Which biaxial strain in the (010) plane gives YInN2 (Cm) a mean nearest-neighbour distance of 2.3617 Å, within 0.0020 Å? We address this with PBEsol calculations in VASP. Calculations are available only at 0, +1.2, +2.4 and +3.6 %.

Our first run uses 0 % and returns 2.3363 Å. The current result is too low. It is known that stretching a crystal usually moves its atoms apart. This points to +2.4 %, which yields 2.3625 Å. With this result inside the tolerance, the search stops. Between the runs, interpolation gives about +2.33 % for exactly 2.3617 Å.